**Locating the biaxial strain in the (0001) plane that yields a desired volume per atom for Zr3HfSe8 (P-3m1)**

Using the unnamed code with PBE+D3(BJ), we search for the biaxial strain in the (0001) plane that brings the volume per atom of Zr3HfSe8 (P-3m1) to 24.552 Å³ within 0.030 Å³. Runs can be carried out only at 0, +0.5, +1 and +1.5 %, with no intermediate settings.

At 0 %, the initial calculation yields 24.345 Å³. +1 % is chosen next because the value is too low and stretching a crystal usually gives it more volume. This run gives 24.737 Å³. Linear estimation from the two latest runs gives about +0.53 %. The nearest available setting is +0.5 %, which returns 24.542 Å³. The search is complete after three runs, since this value matches the target within the tolerance.